### A target lattice thermal conductivity at 300 K among crystals that contain caesium

The aim is to find, among 10 crystals that contain caesium, one with a lattice thermal conductivity at 300 K of 2.77 W/(m K), within 0.09 W/(m K). Candidates are calculated one after another with r2SCAN in VASP.

The mean atomic mass of every candidate is known beforehand:

| candidate | structure | mean atomic mass (u) |
|---|---|---|
| CsScSe2 | R-3m | 84.0 |
| CsLaSe2 | R-3m | 107.4 |
| CsZnAs | P-6m2 | 91.1 |
| CsCd4P3 | P4/mmm | 84.4 |
| CsZnSb | P-6m2 | 106.7 |
| CsZnP | P-6m2 | 76.4 |
| CsMgSb | P4/nmm | 93.0 |
| CsCdP | P4/nmm | 92.1 |
| CsYSe2 | R-3m | 94.9 |
| CsBe4P3 | P4/mmm | 32.7 |

Earlier results for crystals that contain caesium show that those with a higher mean atomic mass mostly have a lower lattice thermal conductivity at 300 K. This guides the choice of the next candidate.

The search starts with CsLaSe2, which gives 2.10 W/(m K).

Since the value is too low, CsZnSb is chosen next for its lower mean atomic mass, 106.7 u. It gives 2.38 W/(m K).

The result is below the target. A crystal with a lower mean atomic mass is next, CsYSe2 at 94.9 u, and it gives 2.76 W/(m K).

This crystal meets the target, which ends the search after three runs.